At what share of Os replaced by Fe does In3Os (P4_2/mnm) reach an onset of strong absorption of 1.009 eV, to within 0.020 eV? To find out, we run TM calculations in VASP at several settings. The geometries going into these calculations come from a prior relaxation with r2SCAN. Only the following settings are available for runs: 0, 25, 50 and 100 %.

Running at 100 % first, we obtain 0.661 eV. With the first run at the end of the range already too low, every remaining candidate lies on one side. The workflow picks 50 % and obtains 0.788 eV. We keep going the same way, now to 25 %, since the last step did not reach the target. The result is 0.899 eV. A linear estimate from the last two runs suggests 0 %. The nearest setting on offer is 0 %, and it gives 1.012 eV. The result falls within the tolerance, which completes the search.